### Finding the strain along [0001] under uniaxial stress at which BiSbTe2Se (R3m) reaches a given transverse strain

At what strain along [0001] under uniaxial stress does the transverse strain of BiSbTe2Se (R3m) reach 0.7 %, to within 0.1 %? We answer this with calculations using PBE+D3(BJ) in Quantum ESPRESSO. Only the settings -2.4, -1.2, +1.2 and +2.4 % are open to calculation, so the search proceeds over this list alone.

Our first run is made at -1.2 %, and it gives 0.3 %.

So far the value is too low. Since a crystal that is stretched in one direction usually shrinks across it, the next setting should lie on the side that corrects this, and we therefore try -2.4 %, which gives 0.7 %.

Since this is close enough to the target of 0.7 %, no further runs are needed.